At what strain along [001] under uniaxial stress does the volume per atom of In4SbAsP2 (Pm) reach 29.72 Å³, to within 0.02 Å³? This question is addressed here by calculations with PET-OMat-S in UPET. The set of settings at which calculations were possible is limited to -0.75, 0, +0.75 and +1.5 %.

Calculated at +0.75 %, the value is 29.78 Å³.

Given that the present result is too high, and given that stretching a crystal usually gives it more volume, the appropriate next setting is −0.75 %. It gives 29.58 Å³.

A straight line through the preceding two runs meets the target at approximately +0.30 %. Since 0 % is the nearest setting available, the calculation is made there, giving 29.68 Å³.

Between the adjacent settings 0 % and +0.75 % the result passes the target of 29.72 Å³, but neither lies within the tolerance. The nearest result is that of 0 %, namely 29.68 Å³. By linear interpolation, the target would be reached at about +0.30 %.